Target: a density of 5.878 g/cm³ ± 0.010 g/cm³ for In2AsN (P3m1). Setting varied: biaxial strain in the (0001) plane. Method: PET-OMat-S in UPET 0.3.1. Runs are available only at -1.5, -0.75, 0, +0.75 and +1.5 %.

A first calculation at 0 % yields 5.933 g/cm³. The result so far is too high. Since stretching a crystal usually lowers its density, the next run uses +1.5 %, which gives 5.829 g/cm³. From the last two runs, a straight line places the target at roughly +0.79 %, so the nearest available setting, +0.75 %, is run next and gives 5.882 g/cm³. This meets the target of 5.878 g/cm³ within the allowed deviation. No further runs are needed.

The following table gives every run in the sequence in which it was carried out.

| strain (%) | density (g/cm³) |
|---|---|
| 0 | 5.933 |
| 1.5 | 5.829 |
| 0.75 | 5.882 |